Dependence of the density of Zr2Hf3N5 (R-3m) on biaxial strain in the (0001) plane

At which biaxial strain in the (0001) plane does Zr2Hf3N5 (R-3m) reach a density of 11.65 g/cm³, within 0.01 g/cm³? This is determined by calculations with PBEsol in VASP. The data set contains runs at -2.25, -1.5, -0.75 and 0 % and at no other settings.

The search starts at -0.75 %, which gives 11.45 g/cm³. The current value is too low. Since stretching a crystal usually lowers its density, the next setting is -2.25 %, which gives 11.65 g/cm³. That lies within the tolerance, so no further runs are made.